Here the question is which of 10 crystals of space group R-3 reaches a band gap of 1.5 eV, give or take 0.2 eV. The band gap is computed for one candidate at a time, with r2SCAN in VASP. The structures were not relaxed with the method used for these calculations. They come from an earlier relaxation with PBEsol.

We already have the mean atomic mass for each crystal, as follows.

```
candidate  mean atomic mass (u)
Mn3RuSe8                   74.8
Li8ZrO6                    16.2
LiNbO3                     29.6
Al3GaSe6                   62.4
TiFeO3                     30.3
LiBiO3                     52.8
Li8HfO6                    22.0
Li8TiO6                    13.3
Ba2SrWO6                   64.2
Ir3Se8                    109.9
```

The choice is guided by earlier results for crystals of space group R-3, in which a higher mean atomic mass mostly goes with a smaller band gap.

1. Ir3Se8 is the first candidate. Its result is 0.0 eV.
2. Since the result is below the target, the next candidate should have a lower mean atomic mass. We choose Mn3RuSe8 (74.8 u), which gives 0.0 eV.
3. Because the last result is too low, the next choice is LiBiO3, a crystal with a lower mean atomic mass (52.8 u). It gives 1.6 eV.

This crystal meets the target within the tolerance, and no further candidates need to be checked.